For GaInN2 (P3m1), we look for the share of In replaced by Y at which the density equals 6.139 g/cm³ within a tolerance of 0.060 g/cm³. The answer is found by running PET-OMAD-S calculations in UPET at several settings. Runs can be carried out at 0, 33.3, 66.7 and 100 % and at no other settings.

The search begins at 100 %, where the result is 5.295 g/cm³. The search began at one end of the settings, where the result turned out too low. Only one direction was left open after that, and the following run, at 66.7 %, gave 5.713 g/cm³. A straight line through the last two runs reaches the target at about 33 %. The nearest available setting is 33.3 %, and the run there gives 6.137 g/cm³. The result falls within the tolerance around the target 6.139 g/cm³, which ended the search after three runs.